## Finding the biaxial strain in the (001) plane that gives Zr5TiN6 (Pmmm) a chosen volume per atom

For Zr5TiN6 (Pmmm), the volume per atom should reach 11.14 Å³, within 0.02 Å³. The task is to find the biaxial strain in the (001) plane at which this happens. Each run is a PBEsol calculation in VASP. Results can be computed for -3, -2, -1 and 0 %, but not for any other setting.

At -3 %, the first run gives 10.98 Å³. So far the result is too low. Since stretching a crystal usually gives it more volume, the next setting should be -1 %. The run with -1 % gives 11.29 Å³. A linear estimate from the last two runs puts the target near -2.0 %. The closest setting I can use is -2 %. The result there is 11.13 Å³. The result matches 11.14 Å³ within the tolerance. So the search stops after three runs.